## Determination of the pressure that yields a target volume per atom in Al3As2P (Imm2)

At which pressure does the volume per atom of Al3As2P (Imm2) come to 22.02 Å³, within 0.08 Å³? This is determined from CHGNet 0.3.0 calculations carried out in the chgnet package. The available runs are restricted to 0, 1.5, 3 and 6 GPa, and no intermediate settings can be computed.

The search begins at 0 GPa, where the value is 22.46 Å³. The current value is too high. It is known that pressure lowers the volume per atom. The search therefore moves to 3 GPa, which yields 21.55 Å³.

From a linear estimate based on the last two runs, the target lies at about 1.5 GPa. The next run is therefore made at 1.5 GPa, the nearest available setting, and gives 22.01 Å³. The result is within the tolerance, so the search is complete after three runs.

A complete record of the runs described above, in the order in which they were made, is given in the following table.

| pressure (GPa) | volume per atom (Å³) |
|---|---|
| 0 | 22.46 |
| 3 | 21.55 |
| 1.5 | 22.01 |